# Dependence of the density of Cd6SeS5 (Cm) on share of S replaced by Te

We searched for the share of S replaced by Te at which the density of Cd6SeS5 (Cm) equals 5.500 g/cm³ to within 0.030 g/cm³. All runs used PBEsol as implemented in VASP. The accessible settings are restricted to 0, 40, 60, 80 and 100 %.

The starting point was 0 %, which gave 4.986 g/cm³. Starting at the limit of the range, the first run gave too low a value. The remaining settings all lie on one side of it. Of these, 60 % comes next. Its run gives 5.573 g/cm³.

The runs at 0 % and 60 % enclose the target. The next run, at 40 %, gave 5.409 g/cm³. No available setting meets the tolerance. The results for 40 % and 60 %, two adjacent settings, lie on either side of 5.500 g/cm³. The better of these is 60 %, giving 5.573 g/cm³. Interpolating linearly between them, the target would be reached at about 51 %.